The question is at which strain along [110] under uniaxial stress the band gap of Ba2IClF2 (P4mm) reaches 4.370 eV, within 0.004 eV. I answered it with PBEsol calculations in the unnamed code. Calculations can only be done at -1, -0.5, 0, +0.5 and +1 %.

Starting at 0 %, the result is 4.333 eV. Too low, and one result says nothing about the direction. The next run, at -1 %, gives 4.289 eV. From the last two runs, a linear estimate lands at about +0.84 %. At +1 %, the closest setting available, the result is 4.369 eV. This is close enough to 4.370 eV, and the search ends after three runs.